Calculations with PET-OMAD-S in UPET 0.3.1 are used to locate the share of Te replaced by S at which Sb2Te3 (single layer) has a mean nearest-neighbour distance of 2.608 Å, within 0.020 Å. Calculations are available only at 0, 16.7, 41.7, 75 and 100 %.

A first calculation at 16.7 % yields 2.799 Å. This is too high, and a single run does not show which direction lowers it, so a second run is made at 0 %. It gives 2.898 Å. A linear estimate from the last two runs places the target near 49 %. The closest setting that can be used is 41.7 %, and it yields 2.675 Å. The result approached the target but did not reach it. A further step to 75 % gives 2.571 Å. The neighbouring settings 41.7 % and 75 % give results on either side of 2.608 Å, both outside the tolerance. No setting in the search satisfies it. The best available is 75 %, with 2.571 Å, while a linear estimate puts the target at about 63 %.